It is to be determined at which biaxial strain in the (0001) plane the density of Ge3Sn3N8 (R3) reaches 6.46 g/cm³, within 0.02 g/cm³. This is answered by calculations with PBEsol in VASP. No setting other than -2.4, -1.6, -0.8 and 0 % can be used in a run.

Starting at 0 %, the first result is 6.25 g/cm³. The value obtained so far is too low. Since stretching a crystal usually lowers its density, the next run is made with -0.8 %, which gives 6.32 g/cm³. From a linear estimate based on the last two results, the target is expected near -2.40 %. The closest setting that can be used is -2.4 %, where 6.49 g/cm³ is obtained. Between -2.4 % and -0.8 %, where the target is known to lie, a run at -1.6 % is made and gives 6.40 g/cm³. The search is closed without a setting that meets the tolerance. For -2.4 % and -1.6 %, neighbouring settings, the results enclose the target of 6.46 g/cm³, but both miss it by more than allowed. -2.4 % gives the closer result, 6.49 g/cm³. From a linear fit through the two results, about -2.13 % is estimated for the target.